## Matching a wanted band gap among crystals that contain nitrogen

This report tracks a search among 13 crystals that contain nitrogen for a band gap of 1.2 eV within 0.1 eV, using PBEsol in GPAW, one candidate per run. Relaxation of the structures was done earlier, with r2SCAN.

For guidance, the table gives the mean atomic mass of every candidate, already known.

```
candidate          mean atomic mass (u)
YAlGa2N4 (I-4)                     38.9
ZrTa3Nb4N8 (P3m1)                  69.9
ScInN2 (P3m1)                      46.9
NbW2CN2 (Cm)                       83.4
Hf5CN4 (I4/m)                      96.0
CsCSN (Pnma)                       47.7
Cd2Ge2N3Cl3 (R3)                   51.8
Hf3Ge3N8 (Pm)                      61.8
Cd2HgC3N6 (C2/m)                   45.5
AlIn3N4 (Cm)                       53.4
AlGa5N6 (P31m)                     38.3
Ta4Nb2N3 (Cm)                     105.7
GaBPN (Pmn2_1)                     31.4
```

For crystals that contain nitrogen, earlier results link a higher mean atomic mass mostly to a smaller band gap. The next candidate is chosen accordingly.

The first calculation, for YAlGa2N4, gives 2.0 eV. Since the value is too high, we pick AlIn3N4, whose mean atomic mass is higher at 53.4 u. The result is 0.4 eV. Linear estimate from the last two results: mean atomic mass about 46.1 u. Nearest remaining: Cd2HgC3N6, with 45.5 u, giving 1.2 eV. With the target, 1.2 eV, met, this is the crystal sought. The search ends after three runs.